## Finding the share of Si replaced by Cu that gives CoSi2 (fluorite) the density we want

At which share of Si replaced by Cu does CoSi2 (fluorite) reach a density of 6.5 g/cm³, within 0.1 g/cm³? I worked this out with MACE-MPA-0 calculations in MACE. Only 0, 12.5, 62.5, 87.5 and 100 % are available as settings for these runs.

Starting at 100 %, the calculation gave 7.0 g/cm³. After the first result came back too high at an end of the range, the search could only go one way. 87.5 % was next in line and returned 6.9 g/cm³. The step was in the right direction but too short, so the next run was at 12.5 %, giving 5.3 g/cm³. Going by a straight line through the last two points, about 69 % should hit the target. The nearest setting, 62.5 %, gave 6.6 g/cm³. With that, the target of 6.5 g/cm³ is met within the tolerance, and the search is done.